Among 11 crystals that contain hafnium, one is sought whose volume per atom is 10.963 Å³, within 0.200 Å³. Each candidate is calculated in turn, using SevenNet-l3i5 in SevenNet. The table lists each candidate with its mean atomic mass, which is already known.

```
candidate            mean atomic mass (u)
HfRe2 (P6_3/mmc)                      184
Hf3Ge3N8 (R-3m)                        62
ZrHfNbAlO8 (I-4)                       43
Hf2TiTaO8 (P2/m)                       59
Sr3HfTi2O9 (P4/mmm)                    45
Sr2ZrHfO6 (P4/mmm)                     54
HfVNi4Pd2Ge4 (I4mm)                    81
HfNbMo2N4 (P3m1)                       65
Hf2MnCo (Heusler)                     118
HfTiC2 (R-3m)                          63
ZrHfPb2O6 (Cm)                         78
```

Earlier results for crystals that contain hafnium show that those with a higher mean atomic mass mostly have a larger volume per atom. This guides the choice.

HfVNi4Pd2Ge4 is the first candidate. Its volume per atom is 14.148 Å³. The value is too high. So the search moves to a lower mean atomic mass. The next candidate is Sr3HfTi2O9 (45 u), which gives 12.971 Å³. The result is too high. The next candidate is ZrHfNbAlO8, with a lower mean atomic mass of 43 u. It gives 10.895 Å³. So this crystal meets the target of 10.963 Å³. The search stops.